Which of 13 crystals of space group P1 that contain phosphorus has a band gap of 1.037 eV, within 0.090 eV? The band gap is calculated for one candidate at a time, with PBEsol in Quantum ESPRESSO 7.5. Known beforehand is the mean atomic mass of each candidate:

| candidate | mean atomic mass (u) |
|---|---|
| Al2GaAs2P | 50.75 |
| Al2Ga4As5P | 61.54 |
| CdGeAsP | 72.73 |
| In12BiSb2As3P6 | 93.37 |
| Nb4AsP3O16 | 33.14 |
| GaInP2N4O2 | 33.45 |
| In8SbAs4PN2 | 87.44 |
| Al3Ga5P4N4 | 38.09 |
| PtPb3P2 | 146.44 |
| Al3GaIn8P12 | 60.04 |
| Nb4As3PO16 | 36.81 |
| Hg2GeSnSb3P | 123.60 |
| In4SbAsP2 | 89.74 |

A rule from earlier results applies to crystals of space group P1 that contain phosphorus. Those with a higher mean atomic mass mostly have a smaller band gap. So the mean atomic mass guides the choice. For Nb4As3PO16, the first candidate, the calculation gives 2.364 eV. Too high. We move to a higher mean atomic mass and pick In8SbAs4PN2 (87.44 u). The result is 0.000 eV. By a straight line through the last two points, the target needs a mean atomic mass near 65.23 u. Al2Ga4As5P is closest, at 61.54 u, and gives 1.026 eV. Close enough. This is the crystal with a result near 1.037 eV, and no more candidates are needed.